A maximum atomic spin moment of 2.8 μB, within 0.1 μB, is the target. The 8 candidates are films that contain manganese, and each is calculated individually with vdW-DF-C09 in SIESTA. Before these calculations, all structures were relaxed with PBEsol. The candidates are listed below together with their density of states near the Fermi level. Each value is taken from earlier calculations.

```
candidate        crystal structure                    film  DOS within 0.2 eV of the Fermi level (states/eV per atom)
Mn3Ni3Sn2(0001)                  –  8 Å, Ni at the surface                                                      0.882
MnGaNi2(100)                I4/mmm                   7.5 Å                                                      0.754
Mn3Sn(0001)               P6_3/mmc                   8.5 Å                                                      1.211
MnO(001)                 rock salt                   8.7 Å                                                      0.378
BaMn2P2(101)                I4/mmm                   7.2 Å                                                      0.788
MnB(001)                      Pnma                   8.1 Å                                                      0.694
Mn3Fe3Sn2(0001)                  –  8 Å, Fe at the surface                                                      0.985
Mn2NiPd(110)                P4/mmm                   8.1 Å                                                      0.552
```

Earlier results for films that contain manganese point to a relation between density of states near the Fermi level and maximum atomic spin moment. A higher density of states near the Fermi level mostly comes with a smaller maximum atomic spin moment. The search is guided by this relation.

The search starts with MnO(001), which gives 4.4 μB. The result is above the target. The next candidate, Mn3Ni3Sn2(0001), has a higher density of states near the Fermi level of 0.882 states/eV per atom and gives 2.6 μB. Line through the last two results: density of states near the Fermi level ≈ 0.826 states/eV per atom. Nearest candidate left is BaMn2P2(101) at 0.788 states/eV per atom. It gives 2.8 μB. The result meets the target of 2.8 μB within the tolerance. This crystal is the one sought, and the search ends after three runs.